Calculations with WC in SIESTA 5.4.2 are used to determine the biaxial strain in the (001) plane at which LiC (Immm) attains a volume per atom of 11.84 Å³, to within 0.02 Å³. The search is confined to the settings -0.8, 0, +0.8 and +1.6 %, since these are the only ones at which a run can be made.

Starting at 0 %, one obtains 11.50 Å³. It is known that stretching a crystal usually gives it more volume. With the current value too low, this fixes the side on which the search must continue, and the run with +1.6 % returned 11.83 Å³. That is close enough to 11.84 Å³, so no further run is needed.